Goal of this workflow: a band gap of 1.273 eV (within 0.008 eV) for GaSBr (Pmmn), reached by adjusting the strain along [010] under uniaxial stress. Each run is an LDA calculation in CP2K. Only the following settings are available for runs: -3.6, -2.4, -1.2 and 0 %.

To begin, we calculate at 0 %. The result is 1.308 eV.

With the first run at the end of the range already too high, every remaining candidate lies on one side. The workflow picks -1.2 % and obtains 1.274 eV.

This meets the target within the tolerance. The search took two runs in total.